The search is for a crystal among 9 crystals of space group P2/m that contain oxygen whose density is 6.52 g/cm³, within 0.08 g/cm³. Candidates are calculated one at a time with PET-MAD-S 1.6+D3(BJ) in UPET 0.3.1.

The mean atomic mass of each candidate is already known and is listed below.

```json
[
  {"candidate": "ZrSi3O8", "mean atomic mass (u)": 25.29},
  {"candidate": "Si3GeO8", "mean atomic mass (u)": 23.74},
  {"candidate": "Ti3SiO8", "mean atomic mass (u)": 24.97},
  {"candidate": "Hf3SiO8", "mean atomic mass (u)": 57.63},
  {"candidate": "Zr3SiO8", "mean atomic mass (u)": 35.81},
  {"candidate": "SiSn3O8", "mean atomic mass (u)": 42.68},
  {"candidate": "GaAgH4O4", "mean atomic mass (u)": 24.56},
  {"candidate": "HfSi3O8", "mean atomic mass (u)": 32.56},
  {"candidate": "SiGe3O8", "mean atomic mass (u)": 31.16}
]
```

Since earlier results for crystals of space group P2/m that contain oxygen mostly pair a higher mean atomic mass with a higher density, the candidates are chosen accordingly.

First, ZrSi3O8 is calculated. Its density comes out as 4.71 g/cm³. The result is too low. The next candidate therefore has a higher mean atomic mass: Zr3SiO8, at 35.81 u, which gives 5.17 g/cm³. This is too low, so a crystal with a higher mean atomic mass comes next: SiSn3O8, with a mean atomic mass of 42.68 u. It gives 6.50 g/cm³. This crystal is therefore the one sought, and the search ends.